# A target density among crystals of space group P6_222

The goal is a density of 2.100 g/cm³, with a tolerance of 0.200 g/cm³, among 12 crystals of space group P6_222. We work through them one by one with PBEsol calculations in VASP. The table gives the mean atomic mass for each candidate, which we have already.

| candidate | mean atomic mass (u) |
|---|---|
| SnS2 | 60.9 |
| BeF2 | 15.7 |
| CePO4 | 39.2 |
| TaAl2 | 78.3 |
| Mg2Ni | 35.8 |
| SnO2 | 50.2 |
| CaTeO4 | 38.6 |
| MoC2 | 40.0 |
| NbAl2 | 49.0 |
| ZnTe | 96.5 |
| CrPb2 | 155.5 |
| ZnS | 48.7 |

So for crystals of space group P6_222, the earlier results suggest a rule: when the mean atomic mass is higher, the density is mostly higher too. We use that to pick candidates.

Let's begin with MoC2. Its density is 7.767 g/cm³.

The value is above the target, so we move to BeF2, with its lower mean atomic mass of 15.7 u. It gives 2.118 g/cm³.

Since the result is within the tolerance of the target value, this is the crystal we wanted.